Which of 15 crystals of four elements has an effective hole mass of 0.443 mₑ, within 0.060 mₑ? We calculate the effective hole mass one candidate at a time with PW91 in VASP 6.6.1. We already have the band gap of every candidate from earlier calculations. The table shows them.

```
candidate           band gap (eV)
SrLi3GaTe4 (P-43m)          0.707
Li2TaNbS6 (R3)              0.848
ZrTiPb2O6 (Amm2)            2.234
Zn2CdHgS4 (P3m1)            0.609
Zn3TeSeS (P3m1)             0.332
LaYSc2O6 (P4/mmm)           2.578
Y2TiPbO6 (R32)              1.434
Li2TaNbSe6 (R3)             0.392
Zn2SiSnN4 (Pc)              1.184
AlGa2InS6 (R3)              0.702
SnPbB2O6 (R-3)              3.124
ZrHfSnO6 (P3m1)             2.537
YAlAsP (Pmm2)               0.580
LaLu2YO6 (P4/mmm)           2.070
Cd2SnPb2Se5 (R3m)           0.427
```

We use a trend from earlier results for crystals of four elements: where the band gap is larger, the effective hole mass is mostly larger.

We calculate YAlAsP first and get 0.825 mₑ. Too high. Next is Zn3TeSeS, whose band gap is smaller, at 0.332 eV. The result is 0.205 mₑ. Fitting a straight line to the last two results points to about 0.427 eV in band gap. Among those left, Cd2SnPb2Se5 is nearest with 0.427 eV. Its result is 0.408 mₑ. The result meets the target of 0.443 mₑ, so this is our crystal.